Calculations (r2SCAN+D3(BJ), GPAW 26.7.0) are used to find at which biaxial strain in the (0001) plane the minimum direct gap of Se (P3_221) equals 1.113 eV, to within 0.010 eV. Calculations can be carried out at -1, -0.5, 0, +0.5 and +1 % and at no other settings.

Run 1, at +1 %: 1.310 eV. 0 % was chosen next, because the first run, made at one end of the range, had given a value that was too high and left settings on only one side. It gave 1.237 eV. Right direction, too short a step. A run further on, at −0.5 %, gives 1.171 eV. A straight line through the last two runs reaches the target at about −0.94 %. The nearest available setting, −1 %, gives 1.117 eV. The result lies within the tolerance of the target, so the search was ended after four runs.